## Search among crystals that contain germanium for a specified value of the mean nearest-neighbour distance

The task is to identify which of 13 crystals that contain germanium has a mean nearest-neighbour distance of 1.77 Å within 0.04 Å. Candidates are calculated one after another with PET-MAD-S 1.6, using UPET. The following table gives the known mean atomic mass of each candidate.

| candidate | mean atomic mass (u) |
|---|---|
| GeAs2S4 (Pnma) | 50 |
| Zr2Ge2PF (P4mm) | 63 |
| Ge2N2O (Cmc2_1) | 38 |
| TiVGe4 (F222) | 65 |
| Li2La2Ge3 (Cmcm) | 73 |
| Ge7SnPb4 (Cm) | 121 |
| GeF2 (P2_12_12_1) | 37 |
| CaGe2 (R-3m) | 62 |
| ZrTiGe2 (Pmmn) | 71 |
| GeO2 (C2/m) | 35 |
| NaAlGe (P4/nmm) | 41 |
| CoIrSiGe (P2_1) | 88 |
| Si3Ge2C (Cmc2_1) | 40 |

In earlier results for crystals that contain germanium, the mean atomic mass and the mean nearest-neighbour distance mostly increase together. This relation, limited to crystals that contain germanium, served as a guide in the search.

The first candidate is Li2La2Ge3, for which a mean nearest-neighbour distance of 2.75 Å is obtained. This result is too high, so a crystal with a lower mean atomic mass is taken next: GeO2, with a mean atomic mass of 35 u. It gives 1.79 Å. This is within the tolerance of the target, 1.77 Å, and this crystal is therefore identified as the one sought. The search ended after two runs.